I searched for the biaxial strain in the (001) plane that gives Hf6TaNbC8 (C2/m) a mean nearest-neighbour distance of 2.2447 Å, accepting a deviation of 0.0020 Å. All runs used SevenNet-0 with SevenNet. The available settings are limited to -4.5, -3, -1.5 and 0 %, so the answer has to be taken from among these.

At 0 %, the calculation gives 2.2903 Å. At this point the result is too high. It is known that stretching a crystal usually moves its atoms apart, so the search moves to -3 %. This gives 2.2600 Å. Drawing a straight line through the two most recent points puts the target near -4.5 %, so the next run is at -4.5 %, the closest setting available, and it yields 2.2439 Å. This agrees with 2.2447 Å within the tolerance, so no further runs are needed.